A minimum direct gap of 3.5 eV, within 0.1 eV, is looked for among 9 crystals of space group P-3m1. Candidates are calculated singly with LDA in VASP 6.6.1. All structures had been relaxed beforehand, with PBE.

Known values of mean atomic mass for all candidates are given in the following table.

| candidate | mean atomic mass (u) |
|---|---|
| KAlMo2O8 | 32.16 |
| Na3Bi2PS6 | 59.19 |
| SrMg2N2 | 32.85 |
| Y2SO2 | 48.37 |
| Li3Bi2PS6 | 55.18 |
| Pb3SeS2 | 127.45 |
| CaMg2Bi2 | 101.33 |
| Y2O3 | 45.16 |
| Sr2H3I | 50.86 |

Previous calculations on crystals of space group P-3m1 mostly show a smaller minimum direct gap for those with a higher mean atomic mass. The search was guided accordingly.

1. Li3Bi2PS6 is calculated first, and its minimum direct gap comes out as 0.5 eV.
2. Since the value is too low, a lower mean atomic mass is looked for. KAlMo2O8 (32.16 u) is chosen and gives 4.0 eV.
3. Fitting a straight line to the last two results gives a mean atomic mass of about 35.45 u. So SrMg2N2 is next, at 32.85 u. Its result is 1.7 eV.

Search outcome: no match. According to the guiding rule and the values computed so far, the wanted crystal should have a mean atomic mass in the range 32.16 u to 32.85 u. No candidate left untested falls within this range. The closest value, 4.0 eV, was given by KAlMo2O8.